In this example we want to find the pressure at which the mean nearest-neighbour distance of Sc2CdSnO6 (P-6m2) comes to 2.0317 Å, within 0.0010 Å. We answer this with calculations using r2SCAN in the unnamed plane-wave code. Only 0, 3, 6 and 9 GPa are available as settings for the runs, and any answer must be chosen from among them.

We begin with a first run at 0 GPa, which gives 2.0412 Å.

Because the current value is too high, we need to push it the other way. Here a basic physical fact helps: pressure usually brings the atoms closer together. Following it, we choose 3 GPa and obtain 2.0322 Å. The result lies within the tolerance, which means the search is finished. Reaching 2.0317 Å took two runs.